Search over biaxial strain in the (001) plane for Ti2NiPd3Ge3 (Amm2). Target mean nearest-neighbour distance: 2.5295 Å within 0.0008 Å. Each run is a PET-MAD-S 1.6 calculation in UPET. Calculations can be done for -2.25, -1.5, -0.75 and 0 % and for no other settings.

The first run is at -2.25 %. It gives 2.5131 Å. The value so far is too low. It is known that stretching a crystal usually moves its atoms apart. So the next setting is -1.5 %. It gives 2.5210 Å. By a straight line through the last two results, the target lies near -0.69 %. -0.75 % is the closest setting available. It yields 2.5275 Å.

Not far enough yet. Going on to 0 % gives 2.5297 Å. This is within the tolerance. The search ends here. An interpolated estimate for exactly 2.5295 Å: about -0.068 %.